We look for a crystal among 11 tantalum-doped crystals whose substitution energy is -0.76 eV, to within 0.10 eV. Candidates are calculated one by one with SevenNet-0 in SevenNet. The table below lists the change in volume per atom of each candidate, taken from earlier calculations.

```
candidate  crystal structure                                                               defect  change in volume (%)
ZrHf2TiO8              P-42m                                           Ta-doped, cell of 48 atoms                -0.747
ZrHfSi2O8              I-4m2                                           Ta-doped, cell of 48 atoms                -0.377
NbWC                    P3m1                                           Ta-doped, cell of 27 atoms                 0.556
Si2GeSnO8                 Pm                                           Ta-doped, cell of 48 atoms                -0.462
WGe2                    Immm  Ta-doped, +0.8% biaxial strain in the (100) plane, cell of 27 atoms                 0.703
W2B                   I4/mcm                                           Ta-doped, cell of 24 atoms                 0.350
ZrHf3N4                Pm-3m                                           Ta-doped, cell of 32 atoms                -0.856
Hf2Al4C5                R-3m                                           Ta-doped, cell of 33 atoms                -0.695
ZrHf                 WC type   Ta-doped, +2% biaxial strain in the (0001) plane, cell of 36 atoms                -0.482
Nb3Si                  Pm-3n                                           Ta-doped, cell of 32 atoms                -0.034
TiRuO4                  Cmmm                                           Ta-doped, cell of 24 atoms                 1.524
```

For tantalum-doped crystals, earlier results suggest that a larger change in volume per atom usually comes with a lower substitution energy, and the search follows this.

The search begins with Ta-doped Nb3Si, and the result is 0.00 eV.

The result lies above the target, so the search moves to a larger change in volume per atom. Ta-doped W2B, at 0.350 %, gives -0.79 eV.

This is the crystal we were looking for, and the search ends here.